For AlMo3 (Pm-3n), which pressure brings the electron mean free path at 300 K to 8.5 nm, give or take 0.1 nm? We find out by running PBEsol in the unnamed plane-wave code. Only the settings 0, 3, 6 and 12 GPa can actually be computed here.

We start at 0 GPa and get 8.0 nm. We started at the edge of the range and landed too low. From here the search can only go one way, so we try 6 GPa. This gives 9.0 nm. From a linear estimate, the target should lie near 3.0 GPa. The closest setting available is 3 GPa, giving 8.5 nm. This lands close enough to 8.5 nm, and we stop.